# Finding the pressure that gives TaNb5N6 (R32) the wanted lattice parameter a

The aim is to locate the pressure for which TaNb5N6 (R32) has a lattice parameter a of 5.0896 Å, accurate to 0.0020 Å, and Quantum ESPRESSO calculations at the PBE level serve this purpose. Only the settings 0, 3, 6 and 9 GPa are accessible to the calculations, which restricts the comparison to these points.

At 0 GPa, the initial calculation yields 5.1237 Å.

The result so far was too high, and since pressure usually shortens the lattice parameters, the next run used 6 GPa, which gave 5.0905 Å.

The result is therefore close enough to the target, and the search concluded after two runs.